This entry searches 12 crystals that contain silicon for one with a volume per atom of 27.448 Å³, allowing 0.700 Å³. I calculate candidates in turn with revTPSS, using VASP 6.6.1. The mean atomic mass of each candidate is already known and is listed below.

```json
[
  {"candidate": "Si11Ge3 (R3m)", "mean atomic mass (u)": 37.63},
  {"candidate": "Si3Ge4Sn3 (R3m)", "mean atomic mass (u)": 73.09},
  {"candidate": "SiSn (P3m1)", "mean atomic mass (u)": 73.40},
  {"candidate": "Ni4Si3Ge (R3)", "mean atomic mass (u)": 48.96},
  {"candidate": "SiGe4Sn5 (Cm)", "mean atomic mass (u)": 91.22},
  {"candidate": "SiGeO4 (Cmmm)", "mean atomic mass (u)": 27.45},
  {"candidate": "Co2Ni6Si3Ge (P3m1)", "mean atomic mass (u)": 52.24},
  {"candidate": "SiGe2Sn (R3m)", "mean atomic mass (u)": 73.01},
  {"candidate": "SiO2 (rutile)", "mean atomic mass (u)": 20.03},
  {"candidate": "YSi2 (P6/mmm)", "mean atomic mass (u)": 48.36},
  {"candidate": "SiGe7 (P3m1)", "mean atomic mass (u)": 67.06},
  {"candidate": "SiGeSn2O8 (Imm2)", "mean atomic mass (u)": 38.84}
]
```

For crystals that contain silicon, those whose mean atomic mass is higher have mostly had a volume per atom that is larger as well, according to earlier results. That guides which candidate comes next. The calculation for Ni4Si3Ge, the first candidate, gives 11.453 Å³. That is too low, so the next candidate should have a higher mean atomic mass: SiGe4Sn5, with 91.22 u. It gives 28.369 Å³. Too high, so I pick SiSn, whose mean atomic mass is lower at 73.40 u. Its result is 27.108 Å³. That matches the target of 27.448 Å³, and the search stops after three runs.